## Finding the biaxial strain in the (0001) plane that gives SiGe3 (P3m1) a chosen maximum zone-centre phonon frequency without LO shift

For SiGe3 (P3m1), which biaxial strain in the (0001) plane gives a maximum zone-centre phonon frequency without LO shift of 403.6 cm⁻¹? Within 1.0 cm⁻¹ is close enough. Calculations with PBEsol in GPAW will tell. Only a fixed set of settings is allowed: -1.5, -0.75, 0, +0.75 and +1.5 %.

We start at 0 %. The result is 397.0 cm⁻¹. The result lies below the target, and one run gives no direction. So we also run at -1.5 %, which gives 409.5 cm⁻¹. Fit a straight line to the last two points. It meets the target at about -0.79 %. So the next run is at -0.75 %, the nearest setting, and gives 403.0 cm⁻¹. This is within the tolerance, so the search ends.

The table below lists every run described above, in the order in which they were made.

| strain (%) | max. phonon at Γ, no LO shift (cm⁻¹) |
|---|---|
| 0 | 397.0 |
| -1.5 | 409.5 |
| -0.75 | 403.0 |